Target for this search: a formation energy of -2.6504 eV/atom, within 0.0700 eV/atom, among 9 crystals that contain hafnium. The candidates are calculated one by one with PBE in VASP 6.6.1.

The volume per atom of each candidate is known from earlier calculations and is listed below.

| candidate | structure | volume per atom (Å³) |
|---|---|---|
| Zr3HfCN3 | R3m | 12.27 |
| NaLaHfPbO6 | F-43m | 14.50 |
| Hf4Fe6CoGe6 | Im-3m | 14.32 |
| Zr2HfCrN4 | R3m | 11.15 |
| ZrHf | Cmmm | 22.60 |
| HfSiO4 | P-4m2 | 10.38 |
| Hf2NCl | P-6m2 | 14.80 |
| ZrHfCu2Si4 | P4mm | 15.47 |
| CaHfTe3 | Pnma | 31.09 |

Among crystals that contain hafnium, a larger volume per atom has in earlier results mostly gone with a higher formation energy, and the selection is made accordingly.

Starting with Zr2HfCrN4, the result was -1.4217 eV/atom.

Too high. Following the rule of thumb, HfSiO4 was chosen next for its smaller volume per atom of 10.38 Å³, and it gave -2.6186 eV/atom.

The result matches the target of -2.6504 eV/atom, so this is the crystal that was looked for. The search took two runs.